Among 11 crystals of three elements, the aim was to find one with a band gap of 2.586 eV, within 0.200 eV. Each candidate was calculated separately with SCAN in VASP 6.6.1. The crystal structures used here had been relaxed beforehand with r2SCAN. The known mean atomic mass of the candidates is listed in the next table.

| candidate | structure | mean atomic mass (u) |
|---|---|---|
| Hf2InC | P6_3/mmc | 121.0 |
| ZrHf3O8 | Cmmm | 62.9 |
| LuYO3 | P3m1 | 62.4 |
| CuAuO2 | R-3m | 73.1 |
| ZrHf3Al12 | Amm2 | 59.4 |
| MgAuPd2 | P4_2/mmc | 108.5 |
| Pb2TeS | R-3m | 143.5 |
| Hf3SnO8 | Cmmm | 65.2 |
| Zr3Ni3Sb4 | I-43d | 93.7 |
| Ta3NbO10 | P1 | 56.8 |
| Sc2Si2O7 | Fd-3m | 23.5 |

Among crystals of three elements, a higher mean atomic mass had mostly come with a smaller band gap in earlier results, so this trend was followed when picking candidates.

First, LuYO3 was calculated, giving a band gap of 4.690 eV.

To bring the value down, a candidate with a higher mean atomic mass was needed. The choice was Zr3Ni3Sb4, at 93.7 u, and its result was 0.472 eV.

A linear estimate from the last two results placed the target at a mean atomic mass of about 78.0 u. The nearest candidate left was CuAuO2 (73.1 u), which gave 0.000 eV.

For CuAuO2, the result went the wrong way, against the rule of thumb. The mean atomic mass was therefore not the whole story, and the search continued. To bring the value up, a candidate with a lower mean atomic mass was needed. The choice was ZrHf3O8, at 62.9 u, and its result was 3.942 eV.

From a straight line through the last two results, the target corresponded to a mean atomic mass of about 66.4 u. Among the candidates left, Hf3SnO8 was nearest at 65.2 u. Its result was 2.644 eV.

Since this was close enough to 2.586 eV, this crystal was the one looked for and the search ended after five runs.